The task is to pick from 8 crystals of space group Cmcm the one whose minimum direct gap is 1.9 eV, to within 0.2 eV. Each candidate in turn is calculated with HSE06, using the unnamed plane-wave code.

Earlier calculations give the volume per atom of each candidate:

```json
[
  {"candidate": "MgSiO3", "volume per atom (Å³)": 8.09},
  {"candidate": "CaNiO2", "volume per atom (Å³)": 12.55},
  {"candidate": "SrO2", "volume per atom (Å³)": 17.36},
  {"candidate": "InI", "volume per atom (Å³)": 38.61},
  {"candidate": "SrNiO2", "volume per atom (Å³)": 13.95},
  {"candidate": "BaNiO2", "volume per atom (Å³)": 15.75},
  {"candidate": "NaBF4", "volume per atom (Å³)": 12.31},
  {"candidate": "YBiSeO2", "volume per atom (Å³)": 17.86}
]
```

In crystals of space group Cmcm, a larger volume per atom tends to come with a smaller minimum direct gap. Earlier results show this, and it steers the next pick.

First comes MgSiO3, with a result of 7.1 eV.

We need to come down, so we choose SrO2, whose volume per atom is larger, at 17.36 Å³. This gives 4.8 eV.

The value is too high. Next comes YBiSeO2, whose volume per atom is larger, at 17.86 Å³. It gives 2.8 eV.

That is too high. So we take a crystal with a larger volume per atom: InI, at 38.61 Å³. It gives 1.9 eV.

That matches the target of 1.9 eV. The search ends here.